### Which biaxial strain in the (0001) plane gives Na2PdC2 (P-3m1) the minimum optical phonon frequency we want?

At which biaxial strain in the (0001) plane does the minimum optical phonon frequency of Na2PdC2 (P-3m1) reach 89.9 cm⁻¹, within 0.4 cm⁻¹? I answer this with PBEsol calculations in VASP. I can only run the calculations at -1.2, 0, +1.2 and +2.4 %, so the answer must be picked from these settings.

The first calculation is at 0 %. It gives 87.3 cm⁻¹.

Since the result is too low and one run shows no direction, I add a run at +1.2 %. It gives 84.3 cm⁻¹.

By a straight line through the two most recent points, the target lies at about −1.0 %. At −1.2 %, the closest setting I can use, I get 90.0 cm⁻¹.

This is within the tolerance of the target, so I stop here after three runs.